This section determines the strain along [1-100] under uniaxial stress at which the minimum direct gap of Ga2SeS (P-6m2) reaches 0.98 eV, within 0.01 eV, using PBE+D3(BJ) calculations in VASP. Runs can be carried out at -2.4, -1.6, -0.8 and 0 %, and at no other setting.

The first run, at -1.6 %, gives 1.12 eV. The value is above the target, but one result cannot show how the setting should change. A second run at -0.8 % gives 1.05 eV. A linear estimate from the last two results places the target near 0.00 %. The closest setting available, 0 %, yields 0.98 eV. The target of 0.98 eV is thereby met within the tolerance, and the search ends after three runs.

The table below collects the runs described above in chronological order.

| strain (%) | minimum direct gap (eV) |
|---|---|
| -1.6 | 1.12 |
| -0.8 | 1.05 |
| 0 | 0.98 |